Finding the share of S replaced by Te at which Ta2PdSe3S3 (single layer) reaches a target mean nearest-neighbour distance

I ask at which share of S replaced by Te the mean nearest-neighbour distance of Ta2PdSe3S3 (single layer) reaches 2.485 Å, within 0.008 Å, and answer this with PBE calculations in SIESTA. For this question I was limited to 0, 33.3, 66.7 and 100 %.

I begin at 100 %, where I find 2.634 Å.
My first result, obtained at one limit of the settings, exceeded the target. With only one direction left to explore, I ran 33.3 % next and obtained 2.528 Å.
Drawing a straight line through the two most recent results, I place the target at about 6 %. The calculation at 0 %, the closest setting available, yields 2.480 Å.
This matches the target of 2.485 Å within the tolerance, so I stopped the search after three runs.